For Al4CuRh (I422), the strain along [001] under uniaxial stress giving a density of 5.16 g/cm³ (within 0.01 g/cm³) is determined by PET-OMAD-S calculations in UPET. The available settings are limited to -2, -1, 0, +1 and +2 %.

Starting at 0 %, the result is 5.11 g/cm³.

The result so far is too low. The search continues on the side indicated by the fact that stretching a crystal usually lowers its density, with -1 % giving 5.14 g/cm³.

A straight line through the last two runs reaches the target at about -1.7 %. The nearest available setting, -2 %, gives 5.16 g/cm³.

This satisfies the target within tolerance, and the search ends.